## Search among crystals that contain lithium for a given volume per atom

This search goes through 11 crystals that contain lithium, one at a time, until one shows a volume per atom of 21.6 Å³ within 0.8 Å³. Method: PBE in VASP.

Each candidate is listed with its mean atomic mass, which is already known.

```
candidate,structure,mean atomic mass (u)
LiTa3,P6_3/mmc,137.45
LiH5,P-6m2,2.00
LiMnCl3,cubic perovskite,33.65
Li3B2H9,P-3m1,3.68
LiMg6Mo,R-3m,31.09
Li2F3,P-3m1,14.17
LiBe4,P-43m,8.60
LiSb2,P6/mmm,83.49
BaLi2S2,P2_1/m,43.07
LiBiO,P6_3/mmc,77.31
LiMgCl2,P1,25.54
```

Guide for the choice: in earlier results for crystals that contain lithium, mean atomic mass and volume per atom mostly rise together, a higher mean atomic mass with a larger volume per atom.

1. A first calculation for LiH5 gives 5.0 Å³.
2. To raise the result, the next crystal has a higher mean atomic mass: LiSb2, at 83.49 u. Its calculation gives 26.0 Å³.
3. A straight line through the last two results puts the target at a mean atomic mass of about 66.42 u. Of those left, LiBiO comes nearest (77.31 u) and gives 16.8 Å³.

LiSb2 gave the closest result, 26.0 Å³. By the rule guiding the search and the results so far, the wanted crystal needs its mean atomic mass between 77.31 u and 83.49 u. No untried candidate is in that window, so the search stops after three runs.